Here it is shown how the biaxial strain in the (0001) plane can be found at which the minimum direct gap of CaMg2Sb2 (P-3m1) equals 1.37 eV to within 0.03 eV. Each run is a calculation with HSE06@PBE in GPAW. For the relaxation of the crystal structures, which was done before these calculations, PBEsol had been used. Calculations can be run only at the following settings: 0, +1, +2 and +3 %.

At 0 %, the first run gives 1.99 eV. The first run was made at an end of the range, and the value obtained was too high. Only the settings on one side therefore remain, so +1 % is tried next. It gives 1.77 eV. If a straight line is drawn through the last two results, the target is reached at about +2.8 %. The run is made at the nearest available setting, +3 %, and gives 1.37 eV. The required accuracy has been reached, and the search is finished with three runs.